The aim here is to find the pressure at which the Fermi velocity of HfMoN2 (P-6m2) reaches 2.59 ×10⁵ m/s, within 0.01 ×10⁵ m/s. Calculations with PBEsol in GPAW 26.7.0 provide the answer. Runs are available at 0, 3, 6, 9 and 12 GPa and at no other settings.

The first run, at 0 GPa, gives 2.50 ×10⁵ m/s. Since the opening run was already at an extreme setting and fell short, the search could only move in one direction from there. It turned next to 6 GPa, which yields 2.59 ×10⁵ m/s. That is within the tolerance, so the search ends there, after two runs.